## Finding the biaxial strain in the (001) plane that gives Ni2AsPSe6 (Cm) a chosen mean nearest-neighbour distance

For Ni2AsPSe6 (Cm), which biaxial strain in the (001) plane gives a mean nearest-neighbour distance of 2.3037 Å, within 0.0009 Å? We answer this with calculations in CP2K, using LDA. Runs are possible at -3.6, -2.4, -1.2 and 0 % and at no other settings.

The search starts at 0 %. The result there is 2.3206 Å. So far the result is too high. Given that stretching a crystal usually moves its atoms apart, the setting on the side indicated is -2.4 %, and it yields 2.3086 Å. A linear estimate from the last two runs puts the target at roughly -3.4 %. We therefore run at -3.6 %, the closest available setting, and obtain 2.3035 Å. Since this is close enough to 2.3037 Å, the search ends at this point.